## Selecting a crystal by band gap among crystals that contain cadmium

Question: which of the 9 crystals that contain cadmium has a band gap of 0.61 eV, within 0.07 eV? The band gap is calculated with PBEsol in VASP 6.6.1, one candidate at a time.

The mean nearest-neighbour distance of each candidate is known from earlier calculations:

```
candidate          mean nearest-neighbour distance (Å)
Cd3Ni3Se4 (Pm)                                    2.46
CdPdF6 (R-3)                                      1.96
Cd2Pb3Se5 (C2/m)                                  2.84
ZrHfCd2O6 (R3)                                    2.09
Zn3CdSe8 (R-3)                                    2.47
ZnCd4HgS6 (Pm)                                    2.46
CdAu2GeTe4 (Pmm2)                                 2.68
Cd3TeS2 (I-4m2)                                   2.59
Cd4TeSeS2 (P1)                                    2.57
```

The choice is guided by earlier results for crystals that contain cadmium, in which those with a larger mean nearest-neighbour distance mostly have a smaller band gap.

For Cd2Pb3Se5, the first candidate, the band gap is 0.32 eV.

Since the last result is too low, the next candidate has a smaller mean nearest-neighbour distance: Cd3TeS2, at 2.59 Å, giving 0.49 eV.

Too low. Next candidate, smaller in mean nearest-neighbour distance: Cd4TeSeS2 (2.57 Å), with 0.46 eV.

The result for Cd4TeSeS2 moved away from the target, against the rule of thumb. So mean nearest-neighbour distance is not all that counts. The search continues. Since the last result is too low, the next candidate has a smaller mean nearest-neighbour distance: Zn3CdSe8, at 2.47 Å, giving 0.64 eV.

0.64 eV for Zn3CdSe8 is within the tolerance. Search finished after four runs.